### Tuning the mean nearest-neighbour distance of BN (P-6m2) by share of B replaced by Al

The question is which share of B replaced by Al gives BN (P-6m2) a mean nearest-neighbour distance of 1.70 Å, allowing a deviation of 0.02 Å. I answer it with VASP 6.6.1, at the rev-vdW-DF2 level. Only the settings 0, 16.7, 66.7, 83.3 and 100 % are open to calculation.

At 66.7 % the result is 1.58 Å. That is too low, and one run does not show which way to go, so I make a second run at 16.7 %. It gives 1.49 Å. The step took the value further from the target, so I move to 83.3 % on the other side and obtain 1.69 Å. This is within the tolerance, so I stop here.

Below, in order of execution, are all the runs covered in this entry.

| share replaced (%) | mean nearest-neighbour distance (Å) |
|---|---|
| 66.7 | 1.58 |
| 16.7 | 1.49 |
| 83.3 | 1.69 |